The search covers 11 crystals of space group C222 and looks for a density of 5.5 g/cm³ within 0.2 g/cm³. Each candidate is calculated in turn with WC in SIESTA.

The mean atomic mass is available for all candidates beforehand:

| candidate | mean atomic mass (u) |
|---|---|
| AuPdSn8 | 125.31 |
| Zr2HfVS8 | 55.70 |
| Ga6AsP5 | 54.01 |
| LaScTa2O8 | 56.15 |
| Al6AsP5 | 32.64 |
| Hg3Te2Se | 155.99 |
| TiTa3Si8 | 67.95 |
| Ti2SnO6 | 34.49 |
| Nb3VO8 | 38.14 |
| HfNb3O8 | 48.77 |
| GeC2O6 | 21.41 |

The choice is guided by earlier results for crystals of space group C222: a higher mean atomic mass there mostly comes with a higher density.

Run 1: TiTa3Si8, giving 7.9 g/cm³.

Next, with a lower mean atomic mass: GeC2O6 (21.41 u), giving 3.4 g/cm³.

Linear estimate: mean atomic mass of about 43.13 u. Nearest remaining candidate: Nb3VO8 (38.14 u), giving 5.6 g/cm³.

This is the crystal being looked for. The search ends after three runs.